The change in volume per atom is to be calculated, candidate by candidate, for 9 hydrogen-doped crystals until one matches -0.856 % within 0.100 %. All runs use PBE in Quantum ESPRESSO 7.5.

Previous calculations provide the following values of distance to the site's neighbours for the candidates:

| candidate | crystal structure | defect | mean distance to neighbours (Å) |
|---|---|---|---|
| Zr2HfN3 | I4/mmm | H-doped, cell of 30 atoms | 2.31 |
| Mg2Zn3CdO6 | P3m1 | H-doped, cell of 36 atoms | 2.16 |
| Ti2N | I4_1/amd | H-doped, cell of 30 atoms | 2.10 |
| Mg4ZnO5 | C2/m | H-doped, cell of 30 atoms | 2.23 |
| HfO2 | P2_1/c | H-doped, cell of 24 atoms | 2.12 |
| IrO2 | P4_2/mnm | H-doped, cell of 24 atoms | 1.93 |
| Na5C3N6 | Im-3m | H-doped, cell of 28 atoms | 1.15 |
| CdO | rock salt | H-doped, cell of 32 atoms | 2.43 |
| K2TaBiO6 | Fm-3m | H-doped, cell of 30 atoms | 2.12 |

The choice of the next candidate follows a trend seen in earlier results for hydrogen-doped crystals: a larger distance to the site's neighbours mostly accompanies a larger change in volume per atom.

We start with H-doped CdO, which gives 0.570 %. This is too high, so a crystal with a smaller distance to the site's neighbours follows: H-doped Ti2N, with 2.10 Å. It gives -0.635 %. The result exceeds the target. We turn to H-doped IrO2, whose distance to the site's neighbours is smaller at 1.93 Å, and obtain -0.869 %. This is the crystal sought, and the search ends after three runs.